Which of 13 crystals that contain tantalum has a transverse speed of sound of 1.597 km/s, within 0.100 km/s? The transverse speed of sound is calculated for one candidate at a time, with PBEsol in the unnamed code.

Each candidate has a known volume per atom from earlier calculations. See the table.

```
candidate   structure  volume per atom (Å³)
ZrHf2TaN4       I-4m2                 11.24
TaNbP2           Pmma                 15.72
HfTi2TaN4        Pmm2                 10.14
ZrTa2NbSi2       Fmm2                 16.50
Ta2NbGe3        P-3m1                 17.56
TaN           WC type                 10.63
ZrTaN2          P-6m2                 11.02
Hf6Ta          I4/mmm                 21.02
ZrTaVSi6           P2                 14.34
TaV2N3            R32                  9.19
SrTaNO2        I4/mcm                 12.78
TaCu        CsCl type                 14.64
ZrTaCu2         P-6m2                 15.80
```

Earlier results for crystals that contain tantalum help here. In these, the transverse speed of sound is mostly lower when the volume per atom is larger.

TaNbP2 is calculated first. Its transverse speed of sound is 2.767 km/s.

The value is too high. A larger volume per atom should help, so we try Ta2NbGe3 (17.56 Å³). It gives 2.528 km/s.

This is too high, so we need a larger volume per atom. Hf6Ta has 21.02 Å³. Its result is 1.657 km/s.

The result meets 1.597 km/s. This is the crystal we sought, found after three runs.